The task is to find the biaxial strain in the (10-10) plane that brings the static permittivity of Sc2InN3 (P-3m1) to 38.20, within 0.60, with r2SCAN calculations in the unnamed code. Runs could be performed at -2, -1, 0, +1 and +2 % and at no other settings.

At 0 %, the first run yields 41.94.

With the value too high and only one run so far, a second run at -1 % is needed. It yields 39.44.

The direction was right but the step too small, so -2 % is tried next, giving 37.90.

The result meets the target of 38.20 within the tolerance, so the search stops here.